The question here is which of 11 crystals of three elements reaches a minimum direct gap of 3.29 eV, within 0.10 eV. Candidates are calculated one after the other with r2SCAN, using GPAW. The crystal structures had been relaxed with r2SCAN+D3(BJ) before these calculations were made.

The table below lists the mean atomic mass of each candidate, which was known before the search began.

| candidate | structure | mean atomic mass (u) |
|---|---|---|
| HfSnS4 | P-3m1 | 70.91 |
| InCuCl4 | C2/m | 53.36 |
| Sb4Se3S3 | Pm | 82.01 |
| AlB6N7 | Fmm2 | 13.56 |
| GaN5O14 | I-4 | 18.19 |
| InCuI4 | C2/m | 114.33 |
| SnPbS4 | P3m1 | 75.69 |
| GeSnS4 | I4_1/a | 53.26 |
| SnSeS | Pm | 76.58 |
| Ga4Se3S | Cm | 68.48 |
| PtSnS4 | C2/m | 73.67 |

Within crystals of three elements, previous results show an opposite trend between the two properties: as the mean atomic mass increases, the minimum direct gap mostly decreases. The next candidate is chosen with this in mind.

First, AlB6N7 is calculated. Its minimum direct gap is 4.22 eV. That is above the target. The next candidate therefore has a higher mean atomic mass: GeSnS4, at 53.26 u, which gives 1.66 eV. Drawing a straight line through the last two points gives a mean atomic mass of roughly 27.98 u for the target, and the nearest remaining candidate, GaN5O14 (18.19 u), yields 2.10 eV. The closest result in this search was 4.22 eV, for AlB6N7. According to the results and the rule used to choose candidates, the wanted crystal would need a mean atomic mass between 13.56 u and 18.19 u. Among the candidates not yet tried, none lies in that range, so the search closes without a match.